**Selecting from crystals that contain bismuth by formation energy**

Among 12 crystals that contain bismuth, one with a formation energy of −2.839 eV/atom, within 0.090 eV/atom, is sought. Candidates are calculated one at a time with PBE in SIESTA 5.4.2.

The known mean atomic masses of the candidates are listed below.

| candidate | structure | mean atomic mass (u) |
|---|---|---|
| Bi3Sb5 | Cm | 154.47 |
| Y2TaBiO7 | Imma | 61.79 |
| ZnSiBi2 | R3m | 127.86 |
| CsNaCd8Bi6 | Pmmm | 144.32 |
| Sr2Ca2Bi2O | Imm2 | 98.48 |
| AlIn2Bi3 | P3m1 | 147.26 |
| YMnBi2 | I4/mmm | 140.45 |
| InBi | zinc blende | 161.90 |
| TaPb2BiO6 | Amm2 | 90.03 |
| NaLiBi2F12 | R-3m | 42.24 |
| InCuAu2Bi | P3m1 | 156.26 |
| BaMgBi2Sb2 | Cm | 137.19 |

Within crystals that contain bismuth, mean atomic mass and formation energy mostly rise together in earlier results, with a higher mean atomic mass giving a higher formation energy. This guides which candidate comes next. The first candidate is ZnSiBi2, and its formation energy comes out as 0.314 eV/atom. That is too high, so a crystal with a lower mean atomic mass comes next: Y2TaBiO7, with 61.79 u. It gives −2.856 eV/atom. Its result matches the target of −2.839 eV/atom within the tolerance, and the search stops after two runs.